The minimum direct gap of Si3Ge3N8 (Pm) should come to 4.679 eV, within 0.008 eV. I searched for the biaxial strain in the (001) plane that does this, using HSE06@PBE in GPAW 26.7.0. I didn't relax the structures with the method used here. They had been relaxed with PBE beforehand. We can only run it at -0.5, 0, +0.5 and +1 %.

First I tried +1 %. The result was 4.561 eV. My first run was at an end of the range. The value came out too low. That leaves settings on one side only, so I moved to 0 %. It gives 4.664 eV. Right direction, not far enough. I moved on to -0.5 %, and got 4.702 eV. No setting hits the target. -0.5 % and 0 % sit next to each other, and 4.679 eV falls between their results. Neither is close enough. The best is 0 % at 4.664 eV. Linear interpolation puts the target at about -0.20 %.